Screening crystals that contain indium for a target maximum zone-centre phonon frequency without LO shift

Task: among 13 crystals that contain indium, find one with a maximum zone-centre phonon frequency without LO shift of 339.1 cm⁻¹, within 5.0 cm⁻¹. Method: GFN1-xTB. Program: tblite. One candidate per run. The candidates and their bulk modulus, as known from earlier calculations, are as follows.

```
candidate         bulk modulus (GPa)
AlIn6As2P5 (R3m)               63.16
AlIn2As2P5 (R3m)               48.60
In5As2P3 (Imm2)                61.32
Al5InAs3P3 (Cm)                65.75
Al2GaIn4P7 (R3m)               68.92
In7P6N (Imm2)                  66.13
In5As3P2 (R3m)                 58.65
YGa6InN8 (P-42m)               95.08
In6P5N (P31m)                  66.67
Ga5In2As7 (R3m)                58.28
In2AsP (Pmn2_1)                59.74
In4As3P (P-43m)                55.99
Al5InP6 (P3m1)                 69.67
```

Earlier data on crystals that contain indium: bulk modulus and maximum zone-centre phonon frequency without LO shift mostly rise together. So a higher bulk modulus points to a higher maximum zone-centre phonon frequency without LO shift. This guides the selection. Run 1 is for Ga5In2As7. It gives 260.9 cm⁻¹. This is too low. The next choice is Al5InP6, whose bulk modulus is higher, at 69.67 GPa. It gives 406.8 cm⁻¹. A straight line through the last two results puts the target at a bulk modulus of about 64.38 GPa. Of the candidates left, AlIn6As2P5 comes nearest with 63.16 GPa, and it gives 364.9 cm⁻¹. A linear estimate places the target near a bulk modulus of 59.15 GPa. The next candidate is In5As3P2 (58.65 GPa), the closest of those remaining, with a result of 342.3 cm⁻¹. This is the crystal we were looking for. No further candidate is needed.